Selection of a crystal with a specified minimum direct gap from crystals that contain carbon

Among 14 crystals that contain carbon, one with a minimum direct gap of 4.86 eV, within 0.10 eV, was sought. The minimum direct gap was calculated for one candidate at a time with VASP at the HSE06 level. The calculations were based on structures relaxed in advance with PBEsol. Known values of the mean atomic mass for the candidates are listed as follows.

\begin{tabular}{lrr}
\hline
candidate & structure & mean atomic mass (u) \\
\hline
SiSnC2 & R3m & 43 \\
HfSiC2 & R3m & 58 \\
SnC & wurtzite & 65 \\
LaCN2F & Cmcm & 40 \\
Si3SnC4 & P3m1 & 31 \\
AlTlCO & P6\_3mc & 65 \\
Ti2CO2 & I-4m2 & 28 \\
ZnSiCS & R3m & 34 \\
HfSiC2 & P6\_3mc & 58 \\
BaTiCO & P3m1 & 53 \\
SnC & zinc blende & 65 \\
Mg2C & antifluorite & 20 \\
MgC2 & C2/c & 16 \\
Sr6TeCN2 & P4/mmm & 69 \\
\hline
\end{tabular}

Earlier results for crystals that contain carbon show that those with a higher mean atomic mass mostly have a smaller minimum direct gap. This is used to guide the choice of candidates.

A first calculation for Sr6TeCN2 gave 0.64 eV.

The value falls short of the target. Accordingly, MgC2, whose mean atomic mass is lower at 16 u, was calculated next and yielded 4.80 eV.

This crystal is therefore the one that was sought, and the search is ended.